We seek the biaxial strain in the (010) plane at which the density of W2MoSi6 (C2/m) comes to 8.620 g/cm³, within 0.010 g/cm³. Each run is a calculation with PBEsol in the unnamed code. The available runs are limited to -1, -0.5, 0, +0.5 and +1 %.

We begin at 0 %. The result is 8.750 g/cm³. The current value is too high. Since stretching a crystal usually lowers its density, the setting should move accordingly. The next run uses +1 %. Its value is 8.620 g/cm³. This lies within the tolerance. The search ends here.